This section searches for the biaxial strain in the (110) plane at which AlFe (CsCl type) has a Fermi velocity of 3.29 ×10⁵ m/s, within 0.01 ×10⁵ m/s. The runs use PBEsol in VASP 6.6.1. The data set covers -2, -1, 0, +1 and +2 % and no intermediate settings.

Starting at -1 % gives a value of 3.26 ×10⁵ m/s.

One run cannot show the direction, and this one came out too low. The next run, at -2 %, gives 3.29 ×10⁵ m/s. With the target of 3.29 ×10⁵ m/s met within the tolerance, the search ends.